Among 11 crystals that contain bismuth, the aim is to find one whose formation energy is -2.19 eV/atom, within 0.08 eV/atom. Each candidate is calculated in turn with PBE using Quantum ESPRESSO. The candidates and their mean nearest-neighbour distance, as found in earlier calculations, are as follows.

```
candidate     structure  mean nearest-neighbour distance (Å)
Sr2Hf2Pb2Bi          Cc                                 3.06
Ga3BiAs2          I-4m2                                 2.56
Cs2InBiBr5Cl       I4mm                                 3.11
YBi2               Cmce                                 3.16
Li2Pt4BiAsO8       P4mm                                 2.01
KSrTiBiO6         F-43m                                 2.17
PbBi2Te4          I-4m2                                 3.14
CuBiSCl2           Cmcm                                 2.55
BiSb          rock salt                                 3.19
Li2BiAsF12          P-1                                 1.92
Li3Bi          P6_3/mmc                                 2.76
```

Earlier results for crystals that contain bismuth show that those with a larger mean nearest-neighbour distance mostly have a higher formation energy. This guides the choice of the next candidate.

First, Sr2Hf2Pb2Bi is calculated. Its formation energy is -0.24 eV/atom.

Too high, so Li2Pt4BiAsO8 is tried next, with a smaller mean nearest-neighbour distance of 2.01 Å. Its result is -0.98 eV/atom.

The result is above the target. The next candidate, Li2BiAsF12, has a smaller mean nearest-neighbour distance of 1.92 Å and gives -2.24 eV/atom.

This is the crystal the search was looking for, found after three runs.